The aim is to find the biaxial strain in the (100) plane at which In3Sb (Pmm2) has a mean nearest-neighbour distance of 3.1410 Å, to within 0.0020 Å. Each run uses LDA in Quantum ESPRESSO. The accessible settings are limited to -3.6, -2.4, -1.2 and 0 %.

Starting at 0 %, the calculation returns 3.1111 Å. A value too low at the extreme setting leaves settings on one side only. Of these, -1.2 % comes next. Its result is 3.1353 Å. Since the last change fell short of the target, the search goes further, to -2.4 %. It yields 3.1399 Å. This meets the tolerance. The search is complete.